Target: a volume per atom of 16.343 Å³ for Si3Ge2SnC2 (Cm), within 0.020 Å³. Variable: biaxial strain in the (001) plane. Method: r2SCAN in VASP 6.6.1. The available settings are limited to -1, -0.5, 0, +0.5 and +1 %.

At 0 % the result is 16.463 Å³. The result so far is too high, and stretching a crystal usually gives it more volume. This points to −1 %, which gives 16.246 Å³. From a straight line through the two latest results, the target is expected near −0.55 %. At −0.5 %, the nearest setting available, the result is 16.352 Å³. This meets the target of 16.343 Å³ within tolerance, so no further runs are needed.

The table gives every run in chronological order.

| strain (%) | volume per atom (Å³) |
|---|---|
| 0 | 16.463 |
| −1 | 16.246 |
| −0.5 | 16.352 |